Suppose we want the volume per atom of ZnSe (zinc blende) to be 22.531 Å³, give or take 0.010 Å³. What strain along [110] under uniaxial stress is needed? Calculations with PBEsol, using VASP, will tell us. Runs are possible at 0, +0.75, +1.5 and +2.25 %, and at no other settings in between or beyond these.

The first run, at +0.75 %, gives 22.470 Å³. So far the value is too low. Since stretching a crystal usually gives it more volume, the next setting to try is +1.5 %, which gives 22.534 Å³. That is close enough to the target of 22.531 Å³, and we can stop. For the record, interpolation between the runs puts exactly 22.531 Å³ at about +1.465 %.